Goal: the strain along [111] under uniaxial stress at which the band gap of BaTe (rock salt) reaches 2.952 eV, within 0.010 eV. Calculations use GLLB-SC in GPAW. The crystal structures were relaxed beforehand with PBEsol. The choice is limited to -4.5, -3, -1.5 and 0 %. Runs at other settings are not possible.

The search starts at 0 %, which gives 3.131 eV. An extreme setting was used for the first run. The value it gave was too high. The search can only move one way from there. −1.5 % came next. It gave 3.040 eV. Drawing a straight line through the two latest runs points to about −3.0 %. So the next run is at −3 %, which gives 2.949 eV. This is close enough. The search is complete after three runs.

Here are the runs, in the order in which they were done.

| strain (%) | band gap (eV) |
|---|---|
| 0 | 3.131 |
| −1.5 | 3.040 |
| −3 | 2.949 |